To find the strain along [100] under uniaxial stress at which NiAg5Sn2 (Pmm2) attains a volume per atom of 16.59 Å³, within 0.01 Å³, we performed a series of LDA calculations with VASP 6.6.1. Since runs are possible only at -2, -1, 0, +1 and +2 %, the answer is restricted to these values.

An initial calculation at +1 % yields 16.66 Å³.

It is known that stretching a crystal usually gives it more volume. As the current result was too high, this pointed to -1 % as the next setting, and the run there gave 16.59 Å³. This is close enough to the target of 16.59 Å³ to fall within the tolerance, which ended the search.